# Setting the density of CaTi4Cu3O12 (Im-3) by varying the biaxial strain in the (001) plane

At which biaxial strain in the (001) plane does the density of CaTi4Cu3O12 (Im-3) reach 4.972 g/cm³, within 0.007 g/cm³? Runs with SevenNet-0 in SevenNet 0.13.0 answer this. The available settings are -0.75, 0, +0.75 and +1.5 %. No other setting can be run.

At 0 %, the first calculation gives 4.922 g/cm³. It is known that stretching a crystal usually lowers its density. Because the current value is too low, the next run used -0.75 % and obtained 4.967 g/cm³. Since the result is within the tolerance, the search ends.